Which of 9 crystals that contain mercury has a volume per atom of 29.139 Å³, within 0.300 Å³? We calculate the volume per atom for one candidate at a time, with PBEsol in VASP.

Each candidate's mean atomic mass is already available:

```json
[
  {"candidate": "Zn2BeHgTe4", "structure": "C2", "mean atomic mass (u)": 106.35},
  {"candidate": "AgHg2N", "structure": "P4/mmm", "mean atomic mass (u)": 130.76},
  {"candidate": "HgAs2O6", "structure": "P-31m", "mean atomic mass (u)": 49.60},
  {"candidate": "Cu2HgSiTe3Se", "structure": "Cm", "mean atomic mass (u)": 102.19},
  {"candidate": "ZnHgSe2", "structure": "P-4m2", "mean atomic mass (u)": 105.98},
  {"candidate": "ZnHg2PbSe4", "structure": "R3m", "mean atomic mass (u)": 123.71},
  {"candidate": "Ag2HgSnTe4", "structure": "Fmm2", "mean atomic mass (u)": 130.68},
  {"candidate": "Sc4HgPb", "structure": "P-6m2", "mean atomic mass (u)": 97.94},
  {"candidate": "Zn4HgSeS4", "structure": "R3m", "mean atomic mass (u)": 66.93}
]
```

Earlier results for crystals that contain mercury show that those with a higher mean atomic mass mostly have a larger volume per atom. We use this to guide the choice. Candidate one is Ag2HgSnTe4, and its volume per atom is 32.901 Å³. The result is above the target, so we move to a lower mean atomic mass. The crystal Zn2BeHgTe4, at 106.35 u, gives 27.906 Å³. The result is below the target, so we move to a higher mean atomic mass. The crystal ZnHg2PbSe4, at 123.71 u, gives 29.236 Å³. This crystal meets the target within the tolerance, and the search ends after three runs.